At what biaxial strain in the (001) plane does Sr2HfTiO6 (Amm2) arrive at a band gap of 2.55 eV, give or take 0.01 eV? The search below answers this with PBEsol calculations in VASP. Runs are available at -2, -1, 0, +1 and +2 % and at no other settings.

A first calculation at 0 % yields 2.62 eV. That is too high, but a single run does not reveal which way to go, so a second run follows at -2 %. It gives 2.76 eV. Fitting a straight line to the last two points puts the target near +1.0 %. At +1 %, the nearest setting available, the result is 2.55 eV. This is within the tolerance of the target value, so no further runs are needed.